For ZrO2 (P4_2/nmc) I wanted the pressure at which the static permittivity reaches 43, within 1. I searched for it with PBEsol calculations in the unnamed plane-wave code. The settings are limited to 0, 1.5, 3 and 6 GPa, so any run has to use one of them.

I started at 0 GPa, which gave 52.

My first run used a setting at one end of the available range, and its value was already too high. That left only the settings on one side, so I ran 3 GPa next, which gave 43. Since this lies within the tolerance, no further runs were needed. The search took two runs in total.